A crystal is sought among 11 crystals that contain gallium whose formation energy lies within 0.050 eV/atom of -0.498 eV/atom. The candidates are calculated in turn with r2SCAN, run in VASP 6.6.1.

The mean atomic mass of each candidate is known beforehand. The values are:

| candidate | structure | mean atomic mass (u) |
|---|---|---|
| Ga2SbAs | P3m1 | 84.0 |
| Al4Ga2AsN5 | Cm | 32.7 |
| ScHfGa4 | Pmma | 83.7 |
| Ga7Ge5 | Cm | 70.9 |
| Y6Sc4GaInN12 | C2/m | 44.4 |
| Al2GaIn2Sb3As2 | Pm | 86.8 |
| Ga2CO | P3m1 | 41.9 |
| Mg3Zn3Ga4N8 | C2 | 36.7 |
| Ga2In5As7 | R3m | 88.4 |
| NbGaO4 | P2/c | 37.8 |
| AgGaS2 | P3m1 | 60.4 |

Earlier results for crystals that contain gallium show that those with a higher mean atomic mass mostly have a higher formation energy. This guides the choice of candidates.

The first candidate is Ga2CO. Its formation energy comes out as -0.593 eV/atom. The value is too low. Moving to a higher mean atomic mass, we calculate Y6Sc4GaInN12, whose mean atomic mass is 44.4 u, and obtain -1.658 eV/atom. Against the rule of thumb, Y6Sc4GaInN12 lies further from the target than the previous candidate. Factors other than the mean atomic mass also play a part. The search continues. Since the value falls short of the target, we turn to a crystal with a higher mean atomic mass, ScHfGa4 (83.7 u). Its result is -0.496 eV/atom. Its result lies within the tolerance, so this is the crystal that was looked for.